Which of 11 point defects in crystals that contain nitrogen has a change in volume per atom of 13.810 %, within 0.400 %? We compute the change in volume per atom one candidate at a time with PET-MAD-S 1.6 in UPET 0.3.1. From earlier calculations, the candidates have the following distances to the site's neighbours:

| candidate | crystal structure | defect | mean distance to neighbours (Å) |
|---|---|---|---|
| Al4Ga2P3N3 | P3m1 | Te-doped, cell of 48 atoms | 2.55 |
| MoN | WC type | 5.56% W | 2.15 |
| ZrHfN2 | P-3m1 | V-doped, cell of 32 atoms | 2.23 |
| Ga4SbAs2N | Pmm2 | Cd-doped, cell of 32 atoms | 2.45 |
| Ga2InN3 | R3 | 8.33% O | 2.13 |
| TaNbN2 | P-6m2 | 11.1% V | 2.18 |
| Sc4InN5 | R-3m | 20% Si | 2.83 |
| Zr2Ti3N5 | R-3m | Bi-doped, cell of 40 atoms | 2.38 |
| Sc2AlN3 | I4/mmm | 6.67% Se | 2.49 |
| Ta3Nb5N8 | P3m1 | 12.5% O | 2.28 |
| NbMoCN | P3m1 | 11.1% O | 2.26 |

For point defects in crystals that contain nitrogen, earlier results mostly pair a larger distance to the site's neighbours with a larger change in volume per atom, and this guides the search.

We start with Ta3Nb5N8 with 12.5% O, which gives 0.108 %. Since the value is too low, we pick Sc4InN5 with 20% Si with its larger distance to the site's neighbours (2.83 Å) and obtain 13.557 %. That matches 13.810 % within tolerance, and this crystal is the one looked for, found after two runs.